Which of 12 films that contain carbon has an ionisation energy of 1.94 eV, within 0.07 eV? We calculate the ionisation energy for one candidate at a time with PBE in GPAW 26.7.0.

The table below collects the mean nearest-neighbour distance of the candidates from earlier calculations.

```
candidate       crystal structure                    film  mean nearest-neighbour distance (Å)
SiSnC2(11-20)                P3m1                   5.0 Å                                1.919
ZrSiC2(11-20)                 R3m                   6.6 Å                                1.934
Si3Ge3SnC(010)                 Cm                   7.6 Å                                2.187
Si5SnC6(10-10)               P31m                   9.5 Å                                1.864
SiGe5C2(11-20)                  –  7 Å, Si at the surface                                2.086
Sc2SeC(11-20)                R-3m                   3.5 Å                                2.219
Cs2PtC2(11-20)              P-3m1                  11.5 Å                                2.166
Si2PbC3(100)                 Imm2                   6.5 Å                                1.896
HfSiC2(11-20)                P3m1                   8.3 Å                                1.960
Si3C(11-20)                   R3m                   3.4 Å                                1.919
WSiC2(11-20)                  R3m                   6.2 Å                                1.888
HfC(110)              zinc blende                   7.1 Å                                2.118
```

The choice follows a trend in earlier results for films that contain carbon: where the mean nearest-neighbour distance is larger, the ionisation energy is mostly lower. First, we calculate ZrSiC2(11-20) and obtain 3.58 eV. Since the value is too high, the next choice is Cs2PtC2(11-20), with a larger mean nearest-neighbour distance of 2.166 Å. The calculation returns 1.90 eV. This crystal matches the target of 1.94 eV, so no further candidate is needed.